### Selecting among crystals of four elements by minimum direct gap

Calculations with VASP at the PBEsol+U level are applied to 11 crystals of four elements, one at a time, to find a crystal whose minimum direct gap is 2.628 eV within 0.070 eV. The mean nearest-neighbour distance of each candidate is known from earlier calculations and is listed in the following table.

| candidate | mean nearest-neighbour distance (Å) |
|---|---|
| MgZnCo4O8 (F-43m) | 1.90 |
| MgZnRh4O8 (F-43m) | 1.99 |
| HfZn2SiO6 (R3) | 1.86 |
| TiCdSb2S6 (R3) | 2.48 |
| SrCaMg4Sb4 (P2/m) | 2.93 |
| Ba3CdP2O (P4/mmm) | 2.55 |
| Ba2ZrTiO6 (Fm-3m) | 2.19 |
| CdCu2SnO4 (C2/m) | 1.90 |
| Mg4CdSe4S (Imm2) | 2.54 |
| Mg2ZnCdO4 (P3m1) | 1.98 |
| ZnAlPSe (R3m) | 2.36 |

Earlier results for crystals of four elements show that those with a larger mean nearest-neighbour distance mostly have a smaller minimum direct gap, and this trend guided the choice of candidates.

Calculated first, Mg4CdSe4S has a minimum direct gap of 2.047 eV.

Too low a result leads next to ZnAlPSe, whose mean nearest-neighbour distance of 2.36 Å is smaller, and the calculation gives 2.174 eV.

Because the last value is too low, Ba2ZrTiO6 is chosen next for its smaller mean nearest-neighbour distance of 2.19 Å, yielding 2.608 eV.

Ba2ZrTiO6 meets the target with 2.608 eV, after three runs.